For Mg5In2 (C2/m), we need the share of In replaced by Al at which its mean nearest-neighbour distance comes to 2.8740 Å within 0.0020 Å. We find it with PET-MAD-S 1.6 runs in UPET. Any run has to use one of 25, 50, 75 and 100 %.

The first run, at 100 %, gives 2.8639 Å. Because the first run already sat at one end of the range and came out too low, the search can only move to one side. With 50 %, the result is 2.8883 Å. From a straight line through the two latest results, the target should lie near 79 %. The closest setting, 75 %, gives 2.8747 Å. Since this falls within the tolerance, no further run is needed.